**Target mean nearest-neighbour distance for LiNiO2 (R-3m): search over biaxial strain in the (0001) plane**

At which biaxial strain in the (0001) plane does the mean nearest-neighbour distance of LiNiO2 (R-3m) come to 1.9987 Å, within 0.0020 Å? Calculations with PBEsol in VASP are used to answer this. Calculations are available only at the following settings: 0, +1.2, +2.4 and +3.6 %.

The search starts at 0 %, with a result of 1.9845 Å. It is known that stretching a crystal usually moves its atoms apart. As the value was too low, the search moved to +1.2 %, and the result was 1.9941 Å. The result approached the target without reaching it. The next run, at +3.6 %, continues in that direction and gives 2.0142 Å. With the target between the results at +1.2 % and +3.6 %, +2.4 % is chosen next. The result is 2.0040 Å. Neither +1.2 % nor +2.4 % gives a result within the tolerance of the target value, although the target of 1.9987 Å lies between their results and no setting lies between them. The best available result is 1.9941 Å, at +1.2 %. By linear interpolation, the target would be reached near +1.8 %.